This entry records a search among 12 crystals of space group I-4m2 for a volume per atom of 14.1 Å³, within 0.5 Å³. I run PBE in VASP 6.6.1 for one candidate at a time.

I already have the mean atomic mass for all candidates, as follows.

```json
[
  {"candidate": "Al4GaP5", "mean atomic mass (u)": 33},
  {"candidate": "GaB2P3", "mean atomic mass (u)": 31},
  {"candidate": "La3Ge2N3O4", "mean atomic mass (u)": 56},
  {"candidate": "Ga2GeS4", "mean atomic mass (u)": 49},
  {"candidate": "PdSi", "mean atomic mass (u)": 67},
  {"candidate": "BaFeHgAs2", "mean atomic mass (u)": 109},
  {"candidate": "HfSi4Ge5", "mean atomic mass (u)": 65},
  {"candidate": "Ga3AsN2", "mean atomic mass (u)": 52},
  {"candidate": "SnBiSbSe4", "mean atomic mass (u)": 109},
  {"candidate": "ZrTiCoSi2", "mean atomic mass (u)": 51},
  {"candidate": "ZrSi2Ge3", "mean atomic mass (u)": 61},
  {"candidate": "Mg5Te2SeS2", "mean atomic mass (u)": 52}
]
```

In earlier results for crystals of space group I-4m2, the mean atomic mass and the volume per atom mostly rise together, with a higher mean atomic mass usually meaning a larger volume per atom. This guides my choice.

The first candidate is PdSi, and its volume per atom comes out as 15.8 Å³.

The result is too high. Next is ZrSi2Ge3, whose mean atomic mass is lower at 61 u, and it gives 24.4 Å³.

ZrSi2Ge3 did not behave as the rule of thumb predicts and moved the value away from the target. I conclude that the mean atomic mass is not everything and continue. To bring the value down I go to a lower mean atomic mass: GaB2P3 at 31 u gives 14.4 Å³.

This crystal meets the target within the tolerance, and I stopped after three runs.